**Finding the share of In replaced by Pb that gives In2Ru (P4/mmm) a specified lattice parameter c**

For In2Ru (P4/mmm), the share of In replaced by Pb is sought at which the lattice parameter c equals 3.2094 Å within a tolerance of 0.0070 Å. The calculations are done with r2SCAN in the unnamed plane-wave code. The settings for which runs can be made are limited to 0, 25, 50, 75 and 100 %. Values between or beyond these cannot be calculated.

The initial calculation at 25 % yields 3.0882 Å. This value is too low. Since a single run does not show in which direction to move, a second run is made at 0 %. It gives 3.0451 Å. Taking the last two runs and assuming a straight line, the target is expected near 95 %. The nearest possible setting is 100 %, and it gives 3.2247 Å. The runs at 25 % and 100 % lie on either side of the target. The next run, at 75 %, gives 3.1920 Å. The search ends without a setting that reaches 3.2094 Å within the tolerance. Between the neighbouring settings 75 % and 100 % the target is crossed, but neither result is close enough. Of the two, 100 % comes closest with 3.2247 Å. Interpolating linearly gives about 88 %.

The runs described above are listed in the table below, in the order in which they were carried out.

| share replaced (%) | c (Å) |
|---|---|
| 25 | 3.0882 |
| 0 | 3.0451 |
| 100 | 3.2247 |
| 75 | 3.1920 |